Among 8 crystals of four elements, one with a volume per atom of 13.921 Å³, within 1.000 Å³, is wanted. Calculations with r2SCAN in the unnamed code treat one candidate at a time.

We know the mean atomic mass of all candidates beforehand. It is given in the table.

\begin{tabular}{lrr}
\hline
candidate & structure & mean atomic mass (u) \\
\hline
TiWMoC2 & R3m & 70 \\
Be2Pb2As3P & R3m & 86 \\
K2Ge2Pb2O7 & P-3 & 58 \\
KAg2AsO4 & I-42m & 49 \\
Hf2TaNbC4 & P4/mmm & 85 \\
SrAl2SnO6 & P4/mmm & 36 \\
Cs2Sn2Br3Cl3 & Pmm2 & 85 \\
Pb6Te3SeS2 & P31m & 147 \\
\hline
\end{tabular}

For crystals of four elements, previous results link the two properties. A higher mean atomic mass usually comes with a larger volume per atom. This guides the choice.

For K2Ge2Pb2O7, the first candidate, the calculation yields 17.648 Å³.

This is too high, so a crystal with a lower mean atomic mass comes next. It is KAg2AsO4, with a mean atomic mass of 49 u, and it gives 15.288 Å³.

A linear estimate gives a mean atomic mass of about 44 u for the target. Of the candidates left, SrAl2SnO6 lies closest, at 36 u. It gives 10.205 Å³.

The search ends without a match. On the results so far and the rule that guided the search, the wanted crystal should have a mean atomic mass between 36 u and 49 u. None of the untried candidates lies in that range. The closest result was that of KAg2AsO4, at 15.288 Å³.